The search determines the share of In replaced by Al at which the lattice parameter a of InSe (P6_3/mmc) reaches 3.83 Å to within 0.01 Å, using HSE06+D3 calculations in VASP 6.6.1. Values exist only at 0, 62.5, 75 and 100 %, with no intermediate settings.

Run one, at 0 %, gives 4.03 Å.

With the first run at the end of the range already too high, the remaining candidates lie on one side. Of these, 75 % comes next and gives 3.80 Å.

A straight line through the last two runs reaches the target at about 65 %, and the nearest available setting, 62.5 %, gives 3.83 Å.

This is within the tolerance of the target, and the search ends.

The runs described above are listed below in the order performed.

```
share replaced (%),a (Å)
0,4.03
75,3.80
62.5,3.83
```